## Finding a crystal with the wanted effective hole mass among sheets that contain molybdenum

Among 15 sheets that contain molybdenum, we look for one with an effective hole mass of 1.165 mₑ, to within 0.030 mₑ. Each candidate is calculated in turn, with PBE+D3(BJ) in GPAW.

The table lists the band gap of each candidate, as known from earlier calculations.

\begin{tabular}{lrr}
\hline
candidate & form & band gap (eV) \\
\hline
WMo2Se3S3 & single layer & 1.65 \\
W2MoSe2S4 & single layer & 1.73 \\
Mo4Se5S3 & single layer & 1.60 \\
W3MoS8 & 2 layers & 1.26 \\
WMoSe3S & 2 layers & 1.09 \\
Mo2SeS3 & single layer & 1.69 \\
WMo2Se4S2 & 2 layers & 1.18 \\
WMoO4 & 2 layers & 0.96 \\
WMoS4 & single layer & 1.78 \\
W2MoTeS5 & single layer & 1.73 \\
Mo2Se3S & single layer & 1.55 \\
Mo2TeSe2S & single layer & 1.37 \\
Mo2TeS3 & single layer & 1.48 \\
MoSe2 & 2 layers & 1.09 \\
MoS2 & single layer & 1.77 \\
\hline
\end{tabular}

The choice is guided by earlier results for sheets that contain molybdenum, in which those with a larger band gap mostly have a smaller effective hole mass.

We begin with MoSe2, which gives 1.319 mₑ. The value is too high. Going to a larger band gap, the next candidate is WMo2Se4S2 at 1.18 eV, giving 1.177 mₑ. Close enough to 1.165 mₑ. This crystal is the one we were after.